Here we search 13 crystals of space group C2/m that contain oxygen for a density of 4.5 g/cm³ within 0.2 g/cm³. We run SevenNet-0+D3(BJ) calculations in SevenNet, one candidate after the other. To guide the search we use the mean atomic mass, already known for each candidate and listed below.

| candidate | mean atomic mass (u) |
|---|---|
| ScAlCu2O4 | 33 |
| HfSnPb2O6 | 81 |
| ScAlIn2O6 | 40 |
| LuGaO3 | 59 |
| HfO2 | 70 |
| NbGaO4 | 38 |
| Sr2TaInO6 | 57 |
| Sr2HfSnO6 | 57 |
| Sr2TiSnO6 | 44 |
| SiGe2SnO8 | 35 |
| MgCdH4O4 | 20 |
| Sr2ZrSnO6 | 48 |
| ScAlO3 | 24 |

We can use what is known about crystals of space group C2/m that contain oxygen. In earlier results, those with a higher mean atomic mass mostly had a higher density, and we choose the next candidate accordingly.

The first candidate is Sr2HfSnO6, and its density comes out as 6.9 g/cm³.

The result is above the target, so the next candidate should have a lower mean atomic mass. We take ScAlCu2O4, whose mean atomic mass is 33 u, and get 4.8 g/cm³.

To bring the result down, we pick a crystal with a lower mean atomic mass, namely ScAlO3 at 24 u. The calculation gives 3.5 g/cm³.

After three runs, the search ends without a match. The results so far, together with the rule that guided the search, place the wanted crystal at a mean atomic mass between 24 u and 33 u, but none of the untried candidates falls in that range. The closest result was that of ScAlCu2O4, at 4.8 g/cm³.